## Searching among crystals that contain hafnium for a target band gap

Which of these 13 crystals that contain hafnium has a band gap of 4.170 eV, give or take 0.200 eV? We work through them one by one with LDA runs in Quantum ESPRESSO. The crystal structures were relaxed beforehand with PBEsol. The candidates with their known mean atomic mass:

| candidate | structure | mean atomic mass (u) |
|---|---|---|
| ZrHfTiN3 | P-3m1 | 59.93 |
| HfMoN2 | P-6m2 | 75.61 |
| HfSnPb3O7 | I4mm | 85.90 |
| Zr2Hf5C7 | C2/m | 82.78 |
| SrHf2SnO6 | P4/mmm | 65.93 |
| Sr2HfTiO6 | C2/m | 49.76 |
| NaLaZrHfO6 | Cm | 52.76 |
| HfZnN2 | I4_1/amd | 67.97 |
| ZrHfCN | R3m | 73.93 |
| Hf4TlSn2 | Cmmm | 165.11 |
| Zr3HfO8 | Amm2 | 48.35 |
| KLaHf2O6 | Amm2 | 63.10 |
| ZrHfN2 | Pmmn | 74.43 |

For crystals that contain hafnium, past results show mean atomic mass and band gap mostly moving in opposite directions: a higher mean atomic mass, a smaller band gap. That steers the search.

Run 1 is NaLaZrHfO6, and the band gap comes out as 3.920 eV. That falls short. Trying a lower mean atomic mass with Zr3HfO8 (48.35 u) gives 4.050 eV. This one fits 4.170 eV within the tolerance, so the search ends here after two runs.